We look for the biaxial strain in the (001) plane at which Si2GeC (Cm) has a strain normal to the plane of -1.295 %. A deviation of up to 0.100 % is accepted. Each run is a PBEsol calculation with GPAW. Runs are only possible at -2, -1, +1 and +2 %.

We start at +1 %. The result is -0.669 %.

So far the result is too high. From physics, a crystal that is stretched in a plane usually gets thinner across it. The next setting is chosen on the side this points to. +2 % gives -1.258 %.

This value is close enough to the target of -1.295 %. The search took two runs.